We run GPAW with LDA at several values of the biaxial strain in the (100) plane until the minimum direct gap of GeSnTeSe (Pmc2_1) lies within 0.009 eV of 0.482 eV. The crystal structures stem from an earlier relaxation with r2SCAN+rVV10. Runs are possible only at -2, -1, 0, +1 and +2 %, and the search therefore stays within this set.

We begin with a run at 0 %. It gives 0.558 eV.
Too high. A single run gives no direction, so we add a run at -1 %, which yields 0.521 eV.
From a linear estimate through the last two points, the target lies at about -2.1 %. At the nearest setting, -2 %, we find 0.481 eV.
This lies within the tolerance, and the search ends after three runs.